## Locating the pressure at which BaTiO3 (R3m) reaches the wanted density

Goal: find the pressure at which the density of BaTiO3 (R3m) reaches 5.895 g/cm³, within 0.030 g/cm³. We run PBE calculations in VASP 6.6.1. The setup allows runs at 0, 3, 6 and 12 GPa and at no other settings.

We start at 0 GPa and get 5.720 g/cm³. So far the value is too low, and pressure raises the density. This points to 3 GPa as the next setting. It gives 5.888 g/cm³. This is within the tolerance, so the search stops here.